Target: a band gap of 2.154 eV, within 0.090 eV. Candidates: 10 films that contain magnesium. Each is calculated in turn with PBE in VASP.

Earlier calculations give the mean nearest-neighbour distance of each candidate:

| candidate | crystal structure | film | mean nearest-neighbour distance (Å) |
|---|---|---|---|
| Mg4ZnS5(100) | C2/m | 10.6 Å | 2.406 |
| Mg3SnPb2Se6(010) | C2/m | 18.5 Å | 2.766 |
| Mg3Au(0001) | P6_3/mmc | 4.3 Å | 2.768 |
| MgZrN2(11-20) | R-3m | 6.4 Å | 2.072 |
| Mg2ZnCdS4(11-20) | P3m1 | 8.1 Å | 2.383 |
| MgHg2(110) | I4/mmm | 13.8 Å | 2.977 |
| MgGeO3(001) | C2/c | 10.3 Å | 1.806 |
| Mg2Sc3Ag5(110) | – | 12 Å, Mg at the surface | 2.903 |
| MgHg2SeS2(11-20) | P3m1 | 8.5 Å | 2.491 |
| Mg2PBr(11-20) | R3m | 8.5 Å | 2.479 |

For films that contain magnesium, earlier results indicate that the band gap is mostly smaller where the mean nearest-neighbour distance is larger. The search uses this to decide which candidate to try.

1. MgHg2SeS2(11-20) is calculated first. It gives 1.242 eV.
2. Too low, so the search moves to a smaller mean nearest-neighbour distance. MgZrN2(11-20) has 2.072 Å and gives 1.687 eV.
3. This is too low. The next candidate is MgGeO3(001), whose mean nearest-neighbour distance is smaller, at 1.806 Å. It gives 2.141 eV.

That matches 2.154 eV. Search done after three runs.